Runs with PBEsol in GPAW are used to locate the thickness of a film with (101) faces at which the mean nearest-neighbour distance of Al2Cu (I4/mcm) equals 2.497 Å, within 0.001 Å. Runs can be set up at 3.8, 5.6, 7.5 and 9.4 Å. Intermediate settings are not possible.

Initial setting 3.8 Å. Result: 2.469 Å. The starting setting was the end of the available range, and its value was too low. The search can move in one direction only. Next: 5.6 Å, giving 2.472 Å.

Still short of the target. Next run further on, at 7.5 Å: 2.494 Å. The step was in the right direction but fell short. At 9.4 Å the result is 2.497 Å. The target was 2.497 Å, and this result is within tolerance. Done.

For reference, the full sequence of runs is tabulated below.

\begin{tabular}{lr}
\hline
thickness (Å) & mean nearest-neighbour distance (Å) \\
\hline
3.8 & 2.469 \\
5.6 & 2.472 \\
7.5 & 2.494 \\
9.4 & 2.497 \\
\hline
\end{tabular}